The goal is to find, among 12 crystals that contain silicon, one with a minimum direct gap of 1.077 eV ± 0.040 eV. Each candidate is calculated with LDA in CP2K 2026.2. The volume per atom of each candidate is known from earlier calculations:

```
candidate   structure  volume per atom (Å³)
Si5GeSn2        P-42m                  22.8
Si3Ge5           P3m1                  20.9
ScInSiSnO7         P1                  12.6
Si5Sn           I-4m2                  21.5
Si2Sn              Cm                  23.6
Si13Ge             R3                  19.7
ZrSiO4           Cmmm                  10.1
Si5Ge3          P-4m2                  20.3
SiSnC3            R3m                  11.3
Si9C              I-4                  17.1
Si5Ge6Sn         Pmm2                  21.6
SiSn         wurtzite                  25.9
```

For crystals that contain silicon, earlier results link a larger volume per atom to a smaller minimum direct gap in most cases. This trend guides which candidate is tried next.

First, ScInSiSnO7 is calculated, giving a minimum direct gap of 3.046 eV. Too high. The next candidate, SiSn, has a larger volume per atom of 25.9 Å³ and gives 0.314 eV. A straight line through the last two results puts the target at a volume per atom of about 22.2 Å³. Of the remaining candidates, Si5Ge6Sn comes nearest (21.6 Å³) and gives 0.249 eV. Contrary to the rule of thumb, Si5Ge6Sn moved the result away from the target. The volume per atom alone does not decide. Since the value is too low, we choose Si9C, whose volume per atom is smaller at 17.1 Å³. The result is 1.056 eV. This crystal meets the target of 1.077 eV within tolerance, so the search stops.